A chosen electron affinity sought among films that contain selenium

Calculations with PBE+D3(BJ) in SIESTA 5.4.2 were used to find, among 9 films that contain selenium, one whose electron affinity is 4.377 eV, within 0.050 eV. One candidate was calculated at a time. The crystal structures had been relaxed with PBEsol before these calculations were made.

Listed below is the band gap of each candidate, taken from earlier calculations.

```
candidate          crystal structure    film  band gap (eV)
ZnCdHg4Se6(010)                   Cm  19.2 Å           0.51
KNaSe(110)              half-Heusler   5.2 Å           2.36
CdHg4Te4Se(11-20)                R3m   6.8 Å           1.24
CdSe(10-10)                 wurtzite  11.2 Å           1.39
Bi2SeO2(101)                  I4/mmm   3.7 Å           1.64
MgZnSeS(11-20)                   R3m   4.0 Å           3.07
Mg3ZnSe4(11-20)                 R-3m   9.6 Å           0.76
MgCdSe2(110)                   I-42d  10.6 Å           2.17
Mg3TeSeS(100)                   Imm2  10.7 Å           2.26
```

The candidates were chosen with the help of earlier results for films that contain selenium, in which a larger band gap mostly goes together with a smaller electron affinity. The first calculation was done for Mg3TeSeS(100) and gave an electron affinity of 3.187 eV. Too low, so the search moved to a smaller band gap, choosing CdSe(10-10) at 1.39 eV. It gave 4.344 eV. This crystal is therefore the one that was looked for, and the search was ended there.